Selecting a candidate by effective hole mass from crystals that contain gallium

To find which of 12 crystals that contain gallium reaches an effective hole mass of 0.66 mₑ (within 0.05 mₑ), candidates were run one by one with PBE in VASP 6.6.1. Known values of the minimum direct gap, from earlier calculations, are as follows.

```json
[
  {"candidate": "Al6GaP7", "structure": "R3m", "minimum direct gap (eV)": 2.12},
  {"candidate": "Lu2AlGaIn2N6", "structure": "Pm", "minimum direct gap (eV)": 1.51},
  {"candidate": "VGaC2", "structure": "P6_3mc", "minimum direct gap (eV)": 0.77},
  {"candidate": "SrLuGaO4", "structure": "I4mm", "minimum direct gap (eV)": 3.75},
  {"candidate": "AlGa5In2N8", "structure": "P3m1", "minimum direct gap (eV)": 0.53},
  {"candidate": "AlGaIn2O6", "structure": "P-6m2", "minimum direct gap (eV)": 1.92},
  {"candidate": "AlGa2In3P6", "structure": "P31m", "minimum direct gap (eV)": 0.85},
  {"candidate": "VGaSb4S10", "structure": "Cm", "minimum direct gap (eV)": 0.76},
  {"candidate": "YGaO3", "structure": "R-3c", "minimum direct gap (eV)": 3.71},
  {"candidate": "Sc2AlGaN4", "structure": "R3m", "minimum direct gap (eV)": 1.46},
  {"candidate": "Ga3AlAs4", "structure": "P-43m", "minimum direct gap (eV)": 0.53},
  {"candidate": "Ga6P5N", "structure": "C222", "minimum direct gap (eV)": 0.75}
]
```

For crystals that contain gallium, earlier results link a larger minimum direct gap to a larger effective hole mass in most cases. The choice of candidates follows that trend.

AlGaIn2O6 was calculated first and gives 1.92 mₑ. The value is above target. A smaller minimum direct gap should help, so AlGa5In2N8 (minimum direct gap 0.53 eV) was run next and gives 0.55 mₑ. That is too low, so a crystal with a larger minimum direct gap is next: Ga6P5N, with a minimum direct gap of 0.75 eV. It gives 0.20 mₑ. Against expectation, Ga6P5N lands further from the target. Minimum direct gap alone does not decide the outcome, and the search goes on. Since the result falls short, Sc2AlGaN4 is chosen for its larger minimum direct gap of 1.46 eV. Result: 0.64 mₑ. That matches the target of 0.66 mₑ, and the search ends after four runs.